The question here is at which strain along [0001] under uniaxial stress the transverse strain of Si5Ge4C (R3m) reaches 0.470 %, within 0.050 %. I answer it with calculations using MACE-MPA-0 in MACE 0.3.16. The setup allows runs at -2, -1, +1 and +2 %, with no settings in between or beyond these.

I start at +1 %, which gives -0.225 %. The value so far is too low. Since a crystal that is stretched in one direction usually shrinks across it, the next run moves to -1 %, which gives 0.231 %. Linearly, the last two runs point to about -2.0 %. The run at -2 %, as close as the settings allow, gives 0.482 %. This meets the target of 0.470 % within the tolerance, which ends the search.